Target: a strain normal to the plane of -0.363 % for VCoSi (Pnma), within 0.070 %. Parameter: biaxial strain in the (001) plane. Method: PET-OMAD-S in UPET 0.3.1. Calculations are available only at the following settings: -1, -0.5, +0.5 and +1 %.

Run 1 at -1 % gives 0.741 %.

The current result is too high. Since a crystal that is stretched in a plane usually gets thinner across it, the next run uses +0.5 %, on the side this indicates. It gives -0.349 %. This meets the target of -0.363 % within the tolerance, and the search stops here.